Here 12 crystals of three elements are screened for a formation energy of -2.594 eV/atom, within 0.100 eV/atom. The formation energy of each candidate is computed separately with PBEsol in SIESTA.

For each candidate, the mean nearest-neighbour distance is available from earlier calculations. The table that follows gives these values.

\begin{tabular}{lr}
\hline
candidate & mean nearest-neighbour distance (Å) \\
\hline
NbMo2Si6 (C222) & 2.54 \\
Lu3Sc2N5 (R-3m) & 2.30 \\
Y2AuO4 (I4/mmm) & 2.17 \\
AuRhSn2 (P-3m1) & 2.71 \\
SrNiF6 (R-3m) & 1.89 \\
Co3Ag3Sn2 (Pmm2) & 2.64 \\
NaZnSb (P4/nmm) & 2.89 \\
KCu4O3 (P4/mmm) & 2.16 \\
TiSnO3 (cubic perovskite) & 2.12 \\
Sr3CaSi8 (R32) & 2.64 \\
KAl2Ga (F-43m) & 3.03 \\
ZrSeS (Cm) & 2.59 \\
\hline
\end{tabular}

The choice of candidates rests on earlier results for crystals of three elements. In these, the formation energy is mostly higher where the mean nearest-neighbour distance is larger.

1. The first calculation is for KAl2Ga. It yields a formation energy of 0.249 eV/atom.
2. The result is above the target. The next candidate, KCu4O3, has a smaller mean nearest-neighbour distance of 2.16 Å and gives -0.432 eV/atom.
3. Since the result lies above the target, a crystal with a smaller mean nearest-neighbour distance is taken next: SrNiF6, at 1.89 Å, which gives -2.669 eV/atom.

The result meets the target of -2.594 eV/atom within the tolerance. This crystal is the one sought, and the search ends after three runs.